Going through crystals of space group I-4m2 to match a mean nearest-neighbour distance

Which of 12 crystals of space group I-4m2 has a mean nearest-neighbour distance of 2.1331 Å, within 0.0300 Å? To find out, we run PBE calculations in VASP, one candidate per run. Each candidate comes with a known mean atomic mass:

```json
[
  {"candidate": "TiNiRuSi2", "mean atomic mass (u)": 52.8},
  {"candidate": "Mg5Te2S3", "mean atomic mass (u)": 47.3},
  {"candidate": "Cd4TeSeS2", "mean atomic mass (u)": 90.0},
  {"candidate": "In5BiSb4", "mean atomic mass (u)": 127.0},
  {"candidate": "TiSi2C3", "mean atomic mass (u)": 23.3},
  {"candidate": "ScGeSbS4", "mean atomic mass (u)": 52.5},
  {"candidate": "Al5As2P3", "mean atomic mass (u)": 37.8},
  {"candidate": "Ti4CS", "mean atomic mass (u)": 39.3},
  {"candidate": "GePb3C2", "mean atomic mass (u)": 119.7},
  {"candidate": "ZrTi2GeO8", "mean atomic mass (u)": 32.3},
  {"candidate": "Hf2TiNbO8", "mean atomic mass (u)": 52.1},
  {"candidate": "In3SbP2", "mean atomic mass (u)": 88.0}
]
```

Earlier results for crystals of space group I-4m2 show that those with a higher mean atomic mass mostly have a larger mean nearest-neighbour distance, so we use that to choose.

1. First up is ZrTi2GeO8, at 1.8465 Å.
2. The result lies below the target. The next candidate therefore has a higher mean atomic mass, namely TiNiRuSi2 at 52.8 u, and gives 2.4190 Å.
3. Drawing a straight line through these two points, the target falls near a mean atomic mass of 42.6 u. Closest among the remaining crystals is Ti4CS (39.3 u), which gives 2.1517 Å.

This is the crystal that meets 2.1331 Å, and we stop.